Which of 11 crystals that contain titanium has a formation energy of −0.72 eV/atom, to within 0.10 eV/atom? Calculations with PBEsol in VASP 6.6.1, one candidate at a time, answer this. The table below gives the mean atomic mass of each candidate, which is already known.

| candidate | structure | mean atomic mass (u) |
|---|---|---|
| ZrTi3C4 | Pm-3m | 35 |
| Ti2Al5Cu2Rh5 | P4mm | 62 |
| Mg2ZrTiO6 | I4/m | 28 |
| TiV2WSi4 | Pmm2 | 56 |
| ZrTiMoC | P-6m2 | 62 |
| Zr4Hf2TiNbO16 | Imm2 | 47 |
| Ti2W5 | Fmmm | 145 |
| Ti2VFe3 | P-3m1 | 52 |
| Ba2HfTiO6 | Fm-3m | 60 |
| Ti3MoN2 | Imm2 | 45 |
| ZrTi2C3 | P-3m1 | 37 |

Earlier results for crystals that contain titanium show that those with a higher mean atomic mass mostly have a higher formation energy, which guides the choice.

For Ba2HfTiO6, the first candidate, the calculated formation energy is −3.35 eV/atom.

Since the value is too low, a crystal with a higher mean atomic mass comes next. That is Ti2W5, at 145 u, and it yields −0.04 eV/atom.

This is above the target, so we move to a crystal with a lower mean atomic mass, namely Ti2Al5Cu2Rh5 (62 u), which gives −0.78 eV/atom.

This is within tolerance. The answer is Ti2Al5Cu2Rh5, with a value of −0.78 eV/atom, found after three runs.